At which biaxial strain in the (11-20) plane does the density of SiSn (P3m1) come to 4.399 g/cm³, within 0.010 g/cm³? This is found out here by a series of calculations with PBE, carried out in CP2K 2026.2. Runs are restricted to a fixed set of settings, namely -2, -1, 0, +1 and +2 %.

At 0 %, the first run gives 4.347 g/cm³. The result obtained so far is too low. This can be corrected by using the fact that stretching a crystal usually lowers its density. On that basis -2 % is chosen, giving 4.460 g/cm³. If a straight line is drawn through the last two results, the target is reached at about -0.9 %. The run is made at the nearest available setting, -1 %, and gives 4.403 g/cm³. The target is therefore met within the tolerance, and the search ends here after three runs.